This search aims to identify, among 11 crystals that contain silicon, one whose band gap equals 1.32 eV within 0.20 eV. The band gap of each candidate is computed individually with PBE in VASP 6.6.1. The following table gives, for each candidate, the mean nearest-neighbour distance taken from earlier calculations.

```
candidate,mean nearest-neighbour distance (Å)
Si3Ge3N8 (Imm2),1.8695
Hf2RuSiN4 (Pmmm),2.0747
TiSiC2 (Pm),1.9347
LaYSi2O7 (C2),1.7685
SiGeSn2O8 (P-1),1.8742
Ni5Pd3Si8 (Cm),2.3355
SiC3 (C2),1.6710
SiO2 (P6_3/mmc),1.6153
NiPt3Si3Ge (Pm),2.4213
Co4IrSi10 (I4/mmm),2.3284
ZrSi4SnC4 (Imm2),2.0590
```

Earlier results show a trend for crystals that contain silicon: those with a larger mean nearest-neighbour distance mostly have a smaller band gap. Candidates are chosen with this in mind. The search starts with ZrSi4SnC4, for which the calculation gives 0.00 eV. Since the value falls short of the target, the next candidate should have a smaller mean nearest-neighbour distance. The calculation for SiGeSn2O8, whose mean nearest-neighbour distance is 1.8742 Å, gives 1.25 eV. This crystal is therefore the one sought, and the search ends here.